Which of 11 crystals of three elements has a transverse speed of sound of 4.00 km/s, within 0.10 km/s? The transverse speed of sound is calculated for one candidate at a time, with LDA in SIESTA.

The table lists the candidates with their volume per atom. The values come from earlier calculations.

```
candidate	volume per atom (Å³)
NiPtTe2 (R3m)	20.63
AlIn2As3 (I-4m2)	25.98
Hg2SeS (P-4m2)	26.91
Li2CuGe (F-43m)	12.40
MgSiN2 (I-42d)	10.43
RbLiSe (P4/nmm)	24.53
LiAlAg2 (Heusler)	14.76
Sn3Te2Se (P-3m1)	29.38
LiNbO3 (R3c)	10.24
CsCd4P3 (R-3m)	24.06
AlGaS3 (R32)	17.34
```

Earlier results for crystals of three elements show that those with a larger volume per atom mostly have a lower transverse speed of sound. This trend guided the choice of candidates.

The first calculation, for CsCd4P3, gives 2.13 km/s.

This lies below the target. A smaller volume per atom is needed. Li2CuGe has 12.40 Å³ and gives 3.21 km/s.

The result is below the target. So the next candidate has a smaller volume per atom: LiNbO3, at 10.24 Å³. It gives 4.00 km/s.

The crystal meets the condition. The search took three runs.